Matching a wanted band gap within crystals that contain zirconium

Among 8 crystals that contain zirconium, one with a band gap of 1.35 eV, within 0.02 eV, is sought. Candidates are calculated one at a time with HSEsol in VASP. All calculations use structures relaxed earlier with HSE06+D3. Known mean atomic mass of the candidates:

| candidate | mean atomic mass (u) |
|---|---|
| ZrS2 (CdI2 type) | 52 |
| ZrSeS (P2/m) | 67 |
| ZrHfSe6 (P-1) | 93 |
| Zr2SeS3 (P-3m1) | 60 |
| ZrSe3 (P2_1/m) | 82 |
| ZrSe2 (R-3m) | 83 |
| ZrSe2 (CdI2 type) | 83 |
| Zr2Se3S (P-3m1) | 75 |

The choice is guided by earlier results for crystals that contain zirconium: where the mean atomic mass is higher, the band gap is mostly smaller. Starting with ZrSe3 gives 1.09 eV. Since the value is too low, the search moves to a lower mean atomic mass: ZrSeS (67 u), giving 1.07 eV. Contrary to the rule of thumb, the value for ZrSeS departs from the target. Other factors than mean atomic mass matter, and the search goes on. Since the value is too low, the search moves to a lower mean atomic mass: ZrS2 (52 u), giving 1.72 eV. A linear estimate from the last two results places the target near a mean atomic mass of 61 u. The closest remaining candidate is Zr2SeS3, at 60 u, giving 1.36 eV. With the result inside the tolerance of the target, this crystal is the one sought. The search took four runs.